To identify which of 15 crystals of 5 elements reaches a formation energy of -0.5455 eV/atom, within 0.1000 eV/atom, the candidates are calculated in turn with PBEsol in VASP 6.6.1. The volume per atom of each candidate is known from earlier calculations and is listed below.

| candidate | structure | volume per atom (Å³) |
|---|---|---|
| MgZnCd2Hg2O6 | Cm | 15.1 |
| Sc2V2AlGaAs2 | P2_1 | 16.2 |
| Ga3In3SbAs2P3 | Cm | 25.0 |
| Co2NiPtSi2Ge2 | I4mm | 12.7 |
| Zn2CdHgSe2S2 | P3m1 | 23.7 |
| Ca4Ti2SiGeO12 | I4/mmm | 10.6 |
| Li4SiPCN3 | Amm2 | 16.2 |
| Cs2SnPbIBr5 | Pmmm | 40.8 |
| ZnCu2SnSe2S2 | Fmm2 | 21.0 |
| Sr4MgCdSi4O14 | P-4 | 14.3 |
| LaScAl4Bi2O12 | P-42m | 10.4 |
| GaIn2SbAsP | Pc | 27.4 |
| AlGa4InAs2P4 | Cm | 21.8 |
| ScAl4Ga2InO12 | P1 | 10.7 |
| Na3LiAgBr2Cl3 | Imm2 | 21.9 |

Earlier results for crystals of 5 elements show that a larger volume per atom mostly goes with a higher formation energy. This is used to guide the choice.

ZnCu2SnSe2S2 is calculated first and yields -0.4196 eV/atom.

Too high a value is obtained, so the search moves to a smaller volume per atom. For Sc2V2AlGaAs2, with 16.2 Å³, the result is -0.5142 eV/atom.

The crystal sought is thus found after two runs.